Among 12 crystals that contain sulfur, one is sought whose shear modulus equals 18.4 GPa within 2.0 GPa. Each candidate is calculated in turn with vdW-DF-C09 in SIESTA.

Values of the volume per atom for the candidates are known from earlier calculations and are collected below.

| candidate | structure | volume per atom (Å³) |
|---|---|---|
| WSO2 | P4/mmm | 17.0 |
| CdAg2S2 | P-3m1 | 19.2 |
| ZrS2 | CdI2 type | 21.7 |
| MoS2 | R-3m | 17.0 |
| Cs2HgS | Heusler | 34.0 |
| MoSnS4 | P-6m2 | 19.5 |
| PtSeS | P-3m1 | 18.9 |
| Ca2SO | P4/mmm | 18.5 |
| MoS2 | P6_3/mmc | 17.3 |
| CaSn3Se2S2 | P4/mmm | 25.6 |
| WS3 | ReO3 type | 25.2 |
| In2SeS | P-6m2 | 27.8 |

For crystals that contain sulfur, earlier results show a general trend: where the volume per atom is larger, the shear modulus is mostly lower. This trend guides the choice.

The first calculation is made for WSO2 and yields 90.1 GPa.

The result lies above the target, so the search turns to Cs2HgS, whose volume per atom of 34.0 Å³ is larger. Its calculated value is 9.8 GPa.

This is too low, so the next candidate should have a smaller volume per atom: In2SeS, with 27.8 Å³. It gives 17.0 GPa.

That result is within the tolerance, so this is the crystal that was sought.